Which of 11 crystals that contain erbium has a maximum atomic spin moment of 2.88 μB, within 0.01 μB? We calculate the maximum atomic spin moment for one candidate at a time, using PBEsol in the unnamed plane-wave code.

The mean nearest-neighbour distance of each candidate has been calculated before. These results are collected below.

```
candidate   structure  mean nearest-neighbour distance (Å)
KErH2           P-3m1                                 2.55
ErMg2        P6_3/mmc                                 3.17
ErTaC2           R-3m                                 2.27
ErNb          WC type                                 3.08
ErNbC2           R-3m                                 2.28
ErYCu2        Heusler                                 2.95
ErGa3      Cu3Au type                                 2.94
Er2Si2O7         C2/m                                 1.74
ErZrHf2          Pmm2                                 3.14
ErRh3C          Pm-3m                                 2.23
ErS2           P4/nmm                                 2.70
```

A trend from earlier results guides the choice. Among crystals that contain erbium, those whose mean nearest-neighbour distance is larger mostly have a maximum atomic spin moment that is smaller.

First in line is ErZrHf2. The calculated maximum atomic spin moment is 2.58 μB.

That is too low, so next we pick a crystal with a smaller mean nearest-neighbour distance: ErRh3C, at 2.23 Å. It gives 2.70 μB.

The result falls short of the target. So we look for a smaller mean nearest-neighbour distance and take Er2Si2O7, with 1.74 Å. Its result is 2.88 μB.

This crystal meets the target of 2.88 μB. The search took three runs.